At what pressure does the density of LaLuAl2O6 (P4/mmm) come to 7.594 g/cm³, within 0.020 g/cm³? This is answered by calculations with PET-OMAD-S, carried out in UPET. Within this data set, results can only be looked up at 0, 2.5, 5, 7.5 and 10 GPa.

Starting at 0 GPa, the calculation gives 7.404 g/cm³. At this point the value is too low. The search continues on the side given by the fact that pressure raises the density, which leads to 2.5 GPa and a result of 7.505 g/cm³. Following a straight line through the two most recent runs, the target would be met at roughly 4.7 GPa. At 5 GPa, the nearest setting, the result is 7.597 g/cm³. This is within the tolerance, and the search ends after three runs.